### Strain along [0001] under uniaxial stress as a route to a target volume per atom in NiTe (NiAs type)

At which strain along [0001] under uniaxial stress does the volume per atom of NiTe (NiAs type) reach 17.464 Å³, within 0.010 Å³? Calculations with LDA in SIESTA answer this. Runs could be performed at -3, -2, -1 and 0 % and at no other settings.

At -2 %, the first run yields 17.398 Å³. The value so far was too low. Since stretching a crystal usually gives it more volume, the next run moved to 0 %, which gave 17.539 Å³. Drawing a straight line through the last two results puts the target near -1.1 %, so the next run is at -1 %, the closest setting available. It gives 17.467 Å³. That result is within the tolerance, and no further runs were needed.